## Tuning the band gap of MgCdHF3 (Cmcm) through the pressure

To find the pressure that brings the band gap of MgCdHF3 (Cmcm) to 4.26 eV within 0.03 eV, a series of PBEsol calculations was run in Quantum ESPRESSO. Calculations are, however, available only at 0, 3, 6, 9 and 12 GPa, so the answer must be drawn from these settings alone.

At 6 GPa, the calculation yields 4.47 eV. As the value is above the target and the direction is not yet known, a second point is taken at 0 GPa, giving 4.16 eV. A linear estimate from the last two points places the target near 1.9 GPa, so the next run is at 3 GPa, the closest setting available. It gives 4.33 eV. No setting meets the requirement. The target of 4.26 eV lies between the results for 0 GPa and 3 GPa, which are neighbouring settings, but neither result is within the tolerance. The closer of the two is 3 GPa, with 4.33 eV. Linear interpolation between them reaches the target at about 1.8 GPa.